In this example we search among 12 crystals that contain caesium. The goal is a band gap of 2.676 eV, within 0.100 eV. We run LDA calculations in ABINIT, one candidate after another. The crystal structures were relaxed before these calculations. This was done with another method, r2SCAN.

Before starting, look at the mean atomic mass. The table gives it for all candidates.

```
candidate             structure  mean atomic mass (u)
CsIrS2                     R-3m                  97.3
CsPbCl3        cubic perovskite                  89.3
Cs2TiF6                   P-3m1                  47.5
Cs6CuAgO2                 P-6m2                 100.1
CsSnP                    P6_3mc                  94.2
CsGeBr3        cubic perovskite                  89.1
Cs2BaSnBr2Cl4            I4/mmm                  82.3
Cs2SnPbBr2Cl4            I4/mmm                  89.3
CsPbI3         cubic perovskite                 144.2
CsAsI4                     Cmmm                 119.2
CsPbF3         cubic perovskite                  79.4
Cs2AlGaS4                    C2                  61.3
```

Earlier results for crystals that contain caesium show a trend. Those with a higher mean atomic mass mostly have a smaller band gap. We use this to guide our choice.

First we calculate CsPbI3. The result is 1.310 eV.

The result is below what we want. We turn to CsAsI4, which has a lower mean atomic mass of 119.2 u. Its calculation gives 0.883 eV.

With CsAsI4, we got further from the target. The rule of thumb did not work here. Other things besides the mean atomic mass matter. The search goes on. Since the value is too low, we try CsGeBr3, whose mean atomic mass is lower at 89.1 u. The result is 0.547 eV.

The result for CsGeBr3 is a surprise. It lies further from the target, although the mean atomic mass suggested otherwise. The mean atomic mass is not the only factor. The search continues. Since the result is below the target, I picked a crystal with a lower mean atomic mass: Cs2TiF6, at 47.5 u. It gives 5.002 eV.

A linear estimate from the last two results places the target near a mean atomic mass of 69.2 u. The closest remaining candidate is Cs2AlGaS4, at 61.3 u, giving 2.928 eV.

The value lies above the target. The next candidate should have a higher mean atomic mass. CsPbF3 has 79.4 u, and it gives 2.653 eV.

That is a match. The crystal meets the target of 2.676 eV, and the search ends after six runs.